A crystal with a given change in volume per atom among point defects in crystals that contain nitrogen

Among 9 point defects in crystals that contain nitrogen, we look for one with a change in volume per atom of -0.9 %, to within 0.2 %. Candidates are calculated one after another with MACE-MPA-0+D3(BJ) in MACE 0.3.16.

The distance to the site's neighbours of every candidate is already known from earlier calculations. The table lists these values.

| candidate | crystal structure | defect | mean distance to neighbours (Å) |
|---|---|---|---|
| Si2N2O | Cmc2_1 | B-doped, cell of 30 atoms | 1.556 |
| Y2Sc2InN5 | R-3m | 6.67% Se | 2.551 |
| ScInN2 | R-3m | Ge-doped, +1.2% biaxial strain in the (0001) plane, cell of 28 atoms | 2.482 |
| Al2GaN3 | Cm | Si-doped, cell of 36 atoms | 1.780 |
| In5AsP2N2 | I-4m2 | 10% Sn | 2.530 |
| Sc2AlN3 | Immm | Ge-doped, −1.5% biaxial strain in the (001) plane, cell of 30 atoms | 2.095 |
| Sc2InN3 | I4/mmm | C-doped, cell of 30 atoms | 2.279 |
| GaIn2N3 | P3m1 | 6.25% Cd | 2.219 |
| ZrCdN2 | R-3m | S-doped, cell of 28 atoms | 2.616 |

Earlier results for point defects in crystals that contain nitrogen show that those with a larger distance to the site's neighbours mostly have a larger change in volume per atom. This guides the choice of the next candidate.

The first candidate is Ge-doped ScInN2, with a change in volume per atom of 3.5 %.

The result is too high. With a smaller distance to the site's neighbours of 1.780 Å, Si-doped Al2GaN3 is next and gives -1.0 %.

Its value matches the target of -0.9 % within the tolerance, so this is the crystal we were looking for.